Using PBEsol in Quantum ESPRESSO, I searched for the strain along [001] under uniaxial stress at which ZrHfGe2O8 (I-4) has a density of 7.433 g/cm³, within 0.008 g/cm³. The answer has to come from runs at -4.5, -3, -1.5 and 0 %, as I cannot run at any other setting.

The first run, at -3 %, gives 7.382 g/cm³. The current value is too low. From physics, stretching a crystal usually lowers its density. The next setting is therefore -4.5 %, and there the value is 7.437 g/cm³. That result lies close enough to the target of 7.433 g/cm³, and the search stops after two runs. From an interpolation between the runs, I estimate that exactly 7.433 g/cm³ is reached near -4.39 %.